# How the biaxial strain in the (11-20) plane sets the density of ZnO (wurtzite)

In this example, the question is at which biaxial strain in the (11-20) plane the density of ZnO (wurtzite) reaches 5.715 g/cm³, within 0.007 g/cm³. To answer it, we run calculations with PBEsol in Quantum ESPRESSO. Before you choose, check which settings are available. The calculations exist only for -1, 0, +1 and +2 %.

The first calculation, at +1 %, gives 5.671 g/cm³. So far the value is too low. Since stretching a crystal usually lowers its density, the next setting should lie on the side this points to, so we try -1 %. It gives 5.765 g/cm³.

A straight line through the last two runs reaches the target at about +0.1 %. The nearest available setting is 0 %, which gives 5.717 g/cm³. The run at 0 % gives 5.717 g/cm³, close enough to 5.715 g/cm³. We can stop here after three runs.